Finding a target band gap among crystals that contain oxygen

Among 11 crystals that contain oxygen, we look for one that reaches a band gap of 4.19 eV, within 0.20 eV, calculating each candidate with PBEsol in GPAW 26.7.0.

Earlier calculations provide the following values of the formation energy for the candidates.

```
candidate   structure  formation energy (eV/atom)
Cd4SO3          P-43m                       −0.87
ScAlO3           C2/m                       −3.30
KTiO3            P4mm                       −2.26
Pb2TeO5          C2/c                       −1.21
Mg3Zn2HgO6         Cm                       −1.84
SrCaTi2O6        Imm2                       −3.22
KVSO             Pmm2                       −1.34
CaCd3O4         Pm-3m                       −1.56
Cs6Cu2SO        P-3m1                       −0.36
Sc2O3            R-3c                       −3.61
Co5O8           F-43m                       −1.02
```

The choice follows a trend from earlier results for crystals that contain oxygen: those with a higher formation energy mostly have a smaller band gap. The search starts with Mg3Zn2HgO6, whose band gap comes out as 0.81 eV. The result lies below the target. We therefore turn to ScAlO3, whose formation energy of −3.30 eV/atom is lower, and obtain 4.19 eV. The crystal thus fulfils the condition, and the search ends after two runs.